### Selection by defect formation energy within cadmium vacancies

Among 11 cadmium vacancies, a crystal is sought whose defect formation energy lies within 0.090 eV of 2.274 eV. The defect formation energy is obtained candidate by candidate from PET-OMat-S calculations in UPET.

The outward shift of the neighbours of each candidate is known from earlier calculations and is listed below.

| candidate | crystal structure | defect | mean outward shift of neighbours (Å) |
|---|---|---|---|
| CdSe | wurtzite | Cd vacancy, cell of 35 atoms | -0.163 |
| ZnCd2S3 | Cmc2_1 | Cd vacancy (site 2 of 2), cell of 23 atoms | -0.056 |
| CdSiSnO5 | C2/c | Cd vacancy, cell of 47 atoms | 0.108 |
| Cd4SeS3 | Pmm2 | Cd vacancy (next to 4 S), cell of 31 atoms | -0.054 |
| CdSnAs2 | P-4m2 | Cd vacancy, cell of 31 atoms | -0.372 |
| Cd3TeSeS | Imm2 | Cd vacancy (next to 2 S and 2 Se), cell of 29 atoms | -0.110 |
| Cd5HgSeS5 | P31m | Cd vacancy (next to 4 S), cell of 35 atoms | -0.102 |
| Cd4Se3S | P3m1 | Cd vacancy (site 3 of 4), cell of 31 atoms | -0.114 |
| ZnCd3Te2S2 | Cmm2 | Cd vacancy (site 1 of 2), cell of 31 atoms | -0.223 |
| MgCd2AsP | P3m1 | Cd vacancy (next to 3 As, 3 Cd and 1 P), cell of 29 atoms | -0.163 |
| Mg2ZnCd2Te5 | Cm | Cd vacancy (site 1 of 2), cell of 29 atoms | -0.207 |

Among cadmium vacancies, earlier results indicate that a larger outward shift of the neighbours mostly goes with a higher defect formation energy. The selection of candidates is guided accordingly.

The first candidate is the Cd vacancy in Cd3TeSeS, whose defect formation energy comes out as 3.021 eV.

Because the result is too high, a candidate with a smaller outward shift of the neighbours followed, namely the Cd vacancy in Mg2ZnCd2Te5 with -0.207 Å. The calculated value is 2.620 eV.

The result lies above the target. Accordingly, the Cd vacancy in ZnCd3Te2S2 was selected, whose outward shift of the neighbours of -0.223 Å is smaller. Its calculation yielded 2.168 eV.

The search now ends without a result. According to the results so far and the rule that directed the search, an outward shift of the neighbours between -0.223 Å and -0.207 Å would be needed. None of the candidates not yet tried has a value in that range. The closest result belongs to the Cd vacancy in ZnCd3Te2S2, with 2.168 eV.